Our target is a minimum direct gap of 2.320 eV for Sc3Al2GaN6 (Amm2), with a tolerance of 0.030 eV. The quantity to vary is the biaxial strain in the (100) plane. Calculations are done with LAK in VASP 6.6.1. All crystal structures had been optimized with r2SCAN before the calculations. The allowed settings are -2.4, -1.2, 0, +1.2 and +2.4 %, and no others.

We begin at 0 %. The result is 2.495 eV.

We are above the target. To find the direction, we make a second run at +2.4 %. It yields 2.145 eV.

A linear estimate from the last two runs gives about +1.2 %. The nearest setting we can use is +1.2 %. There the value is 2.321 eV.

The result agrees with the target 2.320 eV within the tolerance. We stop after three runs.